Selecting from crystals of space group P4/nmm that contain fluorine by effective electron mass

Among 11 crystals of space group P4/nmm that contain fluorine, we look for an effective electron mass of 0.35 mₑ within 0.01 mₑ, computing each candidate with PBEsol in Quantum ESPRESSO.

The table below lists the minimum direct gap of each candidate from earlier calculations.

```
candidate	minimum direct gap (eV)
SrIF	4.3
BaCuTeF	0.8
BaCdAsF	0.9
BaAgSF	1.4
BaAuSF	0.5
CaIF	4.2
SrBrF	5.0
CaZnAsF	1.1
BaIF	3.8
SrZnPF	0.8
BaCuSF	1.5
```

Earlier results indicate that, among crystals of space group P4/nmm that contain fluorine, the effective electron mass is mostly larger when the minimum direct gap is larger. We let this guide the search.

The first candidate is CaZnAsF, and its effective electron mass comes out as 0.24 mₑ.

Too low. Next comes BaCuSF, with a larger minimum direct gap of 1.5 eV. We obtain 0.49 mₑ.

A linear estimate from the last two results places the target near a minimum direct gap of 1.3 eV. We take BaAgSF, the closest remaining candidate at 1.4 eV, and obtain 0.35 mₑ.

That is within the tolerance, so the search has found its crystal.